Strain along [001] under uniaxial stress required for a target mean nearest-neighbour distance of ZnSe (zinc blende)

The strain along [001] under uniaxial stress is sought at which ZnSe (zinc blende) has a mean nearest-neighbour distance of 2.4469 Å within 0.0008 Å. Each run is a Stillinger-Weber calculation in LAMMPS. Calculations are available only at -3, -1.5, 0, +1.5 and +3 %.

The search begins at 0 %, giving 2.4548 Å.

Because stretching a crystal usually moves its atoms apart, a value that is too high calls for a move to −3 %. That setting gives 2.4471 Å. The result is within the tolerance, so the search stops here, after two runs.